The task is to find which of 10 crystals of space group R3 has a minimum direct gap of 0.493 eV, give or take 0.070 eV. Each candidate is calculated in turn with PBE, using Quantum ESPRESSO 7.5.

The table below gives the volume per atom for each candidate, taken from earlier calculations.

```
candidate   volume per atom (Å³)
Sc2GaInSe6                  24.6
CsKGeH6O6                   11.8
Li2WSnO6                    10.8
Li2NbPO6                     9.9
AlGa3O6                      9.7
Sc2AlGaS6                   19.8
LaGa2BiO6                   12.3
CsKPbH6O6                   12.7
CsKSnH6O6                   12.3
ScGa2BiO6                   11.8
```

For crystals of space group R3, earlier results suggest a useful rule: where the volume per atom is larger, the minimum direct gap is mostly smaller. This helps decide which candidate to try.

Starting with Sc2AlGaS6, we find a minimum direct gap of 1.776 eV. Too high, so we move to a larger volume per atom. The choice is Sc2GaInSe6, whose volume per atom is 24.6 Å³, and its result is 0.448 eV. With this, the target of 0.493 eV is met within the tolerance, and the search among the crystals is over.